**Matching a target density within a set of crystals that contain titanium**

Which of 12 crystals that contain titanium has a density of 5.9 g/cm³, within 0.2 g/cm³? Candidates were calculated one after another with PBEsol in VASP. Already known for all candidates, the mean atomic mass is shown below.

```
candidate,mean atomic mass (u)
Ti3AlCoNiRh2 (Amm2),62
Ti2NbSi2Ge (P2/m),53
Ti2PdIrSi4 (Pm),63
Li4Ti2SiSnO10 (P-4m2),24
Ti3Ta2Co4Cu (P4mm),80
Zr2TiTaSi8 (C222),53
ZrTi2GeO8 (Cmmm),32
TiAl2O5 (Cmc2_1),23
Ti2Al3 (R-3m),35
TiGa2Ag (P4/mmm),74
Zr2Ti2SeS7 (Cm),48
TiVSi2 (Pmmm),39
```

Among crystals that contain titanium, a higher mean atomic mass has mostly gone with a higher density in earlier results. The search was guided by this relation. Starting with TiVSi2, we obtain a density of 4.8 g/cm³. Being too low, the value calls for a higher mean atomic mass. For Zr2Ti2SeS7, with 48 u, the result is 3.8 g/cm³. Contrary to expectation, Zr2Ti2SeS7 brought the result further away. Other factors besides the mean atomic mass play a role, and the search goes on. With the value below the target, we turned to Ti3AlCoNiRh2, whose mean atomic mass is higher at 62 u, giving 7.6 g/cm³. Next, Ti2NbSi2Ge was chosen for its lower mean atomic mass of 53 u, since the previous value was too high. It yields 5.8 g/cm³. No other candidates were needed, because this crystal meets the target of 5.9 g/cm³ within the tolerance.